Which of 12 crystals that contain hafnium has a maximum zone-centre phonon frequency without LO shift of 166.11 cm⁻¹, within 20.00 cm⁻¹? We calculate the maximum zone-centre phonon frequency without LO shift one candidate at a time with PET-OMAD-S in UPET. The following table gives the mean nearest-neighbour distance of the candidates, taken from earlier calculations.

```
candidate	structure	mean nearest-neighbour distance (Å)
HfSiO4	I4_1/a	1.74
Hf2TiMoN4	P4mm	2.11
HfNiSn	half-Heusler	2.62
HfTiTaN3	P3m1	2.17
Hf2Ta5N7	C2/m	2.18
ScHfGa2Mo2	Amm2	2.70
Hf2Nb2MoN5	I4mm	2.17
ZrHf2MoSi8	C222	2.58
SrHfO3	cubic perovskite	2.22
Hf2TaC3	C2/m	2.25
HfTa2NbC4	P2/m	2.23
HfAg	P4/nmm	2.85
```

For crystals that contain hafnium, earlier results link a larger mean nearest-neighbour distance to a lower maximum zone-centre phonon frequency without LO shift in most cases, and we pick candidates accordingly.

First comes Hf2Nb2MoN5, with a result of 607.78 cm⁻¹. We need a lower result, so we take ScHfGa2Mo2, with a larger mean nearest-neighbour distance of 2.70 Å. The calculation gives 317.61 cm⁻¹. The result is too high. Next comes HfAg, whose mean nearest-neighbour distance is larger at 2.85 Å, and it yields 164.83 cm⁻¹. So this crystal is the one we look for, found after three runs.